The goal is a mean nearest-neighbour distance of 2.1630 Å for Sr2CuO3 (Immm), give or take 0.0006 Å. The question is what biaxial strain in the (001) plane gets there. We use PBE calculations in VASP 6.6.1 to find out. Runs were possible at a fixed set of settings only. These were -2.4, -1.6, -0.8 and 0 %.

The first run is at 0 %. It gives 2.1544 Å.
With −1.6 %, the value is 2.1631 Å. This setting comes next because the first run, at one end of the range, gave a value that was too low. Only one side was left to try.
This is close enough to the target of 2.1630 Å. The search stops after two runs.